Using PBEsol in VASP, candidates from 12 crystals of space group I4/m that contain oxygen are calculated one after the other until one has a density within 0.10 g/cm³ of 4.98 g/cm³.

The mean atomic mass of each candidate is already known and is listed below.

| candidate | mean atomic mass (u) |
|---|---|
| ZrRuPb2O6 | 70 |
| Sr2HfSnO6 | 57 |
| Sr2NiSeO6 | 41 |
| Ca2ScVO6 | 27 |
| Sr2CaWO6 | 50 |
| Sr2TiMoO6 | 42 |
| Lu2ScAlO6 | 52 |
| La2AlFeO6 | 46 |
| Sr2ScVO6 | 37 |
| Ba2ZrPbO6 | 67 |
| Sr2PdTeO6 | 51 |
| Sr4ZrHfSn2O12 | 52 |

Among crystals of space group I4/m that contain oxygen, a higher mean atomic mass has mostly gone with a higher density in earlier results, so the choice is made with that in mind.

For Sr2PdTeO6, the first candidate, the calculated density is 6.33 g/cm³. Too high. Next is Sr2ScVO6, which has a lower mean atomic mass (37 u), giving 5.05 g/cm³. Found it. This crystal meets the tolerance after two runs.